**ZrHfTiN3 (P3m1): finding the biaxial strain in the (0001) plane that gives a chosen strain normal to the plane**

I looked for the biaxial strain in the (0001) plane at which ZrHfTiN3 (P3m1) has a strain normal to the plane of -3.0 %, allowing 0.3 % either way, and used PET-OMAD-S in UPET for every run. The settings are limited to -3, -1.5, +1.5 and +3 %, so any run has to use one of them.

I started at +1.5 %, which gave -1.4 %. The current value is too high. A crystal that is stretched in a plane usually gets thinner across it, so I chose +3 % as the next setting. It gave -2.8 %. Since this lies within the tolerance, no further runs were needed. The search took two runs in total.